To find a minimum direct gap of 0.57 eV, within 0.07 eV, among 13 crystals that contain titanium, I ran optB86b-vdW calculations in VASP for one candidate after another.

The table below gives the mean nearest-neighbour distance of the candidates, taken from earlier calculations.

```
candidate         structure  mean nearest-neighbour distance (Å)
CaTiO3     cubic perovskite                               2.0907
TiO2               I4_1/amd                               1.9398
TiSnCl6               Fm-3m                               2.4011
Ba2TiSnO6              Pmm2                               2.1413
ZrTiS6                   Pm                               2.3040
TiO2               P4_2/mnm                               1.9563
TiO2                 P6_222                               1.8177
TiSnS4                P-3m1                               2.5072
SrTiO3     cubic perovskite                               2.1208
TiSnBr6               Fm-3m                               2.5612
TiO2                 rutile                               1.9562
TiPbSO2                Amm2                               2.1311
TiGeO3     cubic perovskite                               2.0929
```

Among crystals that contain titanium, a larger mean nearest-neighbour distance has generally gone together with a smaller minimum direct gap in earlier results. The selection here is guided accordingly.

For the first candidate, Ba2TiSnO6, the minimum direct gap comes out as 2.44 eV.

That is too high, so the next candidate should have a larger mean nearest-neighbour distance: TiSnS4, at 2.5072 Å. It gave 0.56 eV.

This crystal is therefore the one that was sought.